This entry searches 13 indium-doped crystals for one whose substitution energy is 4.613 eV to within 0.100 eV. Candidates are calculated one after another with PET-MAD-S 1.6, using UPET.

The table below lists the change in volume per atom for each candidate, taken from earlier calculations.

```
candidate,crystal structure,defect,change in volume (%)
Ta6SnPb,Pm-3,"In-doped, cell of 32 atoms",-0.376
SiGeSn,P3m1,"In-doped, cell of 24 atoms",1.639
Al3Ag,C2/m,"In-doped, cell of 36 atoms",1.002
MgCdHgS3,P3m1,"In-doped, cell of 24 atoms",-0.201
Si7Sn,P-43m,"In-doped, cell of 32 atoms",1.919
Mg3Ag13,P4mm,"In-doped, cell of 32 atoms",0.973
TiPtSi,Pnma,"In-doped, cell of 24 atoms",2.831
Ti3AlC,Pm-3m,"In-doped, cell of 35 atoms",0.608
AlN,rock salt,"In-doped, cell of 32 atoms",3.924
SiSnC2,R3m,"In-doped, cell of 28 atoms",3.020
SiGe3,P-4m2,"In-doped, cell of 32 atoms",1.906
Cu5AgSn2,Pmm2,"In-doped, cell of 32 atoms",1.876
AuPd,P4/mmm,"In-doped, cell of 32 atoms",0.802
```

For indium-doped crystals, earlier calculations indicate that where the change in volume per atom is larger, the substitution energy is mostly higher as well. This trend steers the search.

The search opens with In-doped Ta6SnPb, for which the result is −0.633 eV. As the result is too low, the search moves to a larger change in volume per atom and takes In-doped AlN (3.924 %), which comes out at 4.630 eV. The result lies within the allowed deviation from the target, and this crystal ends the search.